At what biaxial strain in the (001) plane does the density of SiO2 (C2) come to 1.88 g/cm³ (within 0.01 g/cm³)? To find out, we ran PBEsol calculations in GPAW 26.7.0. Only a fixed set of settings is available for runs, namely -1.5, 0, +1.5 and +3 %.

Starting at 0 %, we get 1.91 g/cm³. Given that stretching a crystal usually lowers its density, and with the last value too high, the search moves on to +3 %. That run gives 1.86 g/cm³. A linear estimate based on the last two runs lands at about +1.8 %. The run at the nearest setting, +1.5 %, gives 1.89 g/cm³. This falls inside the tolerance, so the search is finished.